The task is to find the pressure that gives Co2Ir (P3m1) a mean nearest-neighbour distance of 2.505 Å, to within 0.001 Å. The runs use SevenNet-0 in SevenNet. Calculations are available only at the following settings: 0, 1.5, 3 and 6 GPa.

Starting at 0 GPa, the run gives 2.514 Å. So far the result is too high. It is known that pressure usually brings the atoms closer together. The search therefore continues with 1.5 GPa and obtains 2.509 Å. Drawing a straight line through the last two results puts the target near 2.7 GPa. At the nearest setting, 3 GPa, the result is 2.505 Å. The search is complete, since the result now meets the target of 2.505 Å within the tolerance. It used three runs.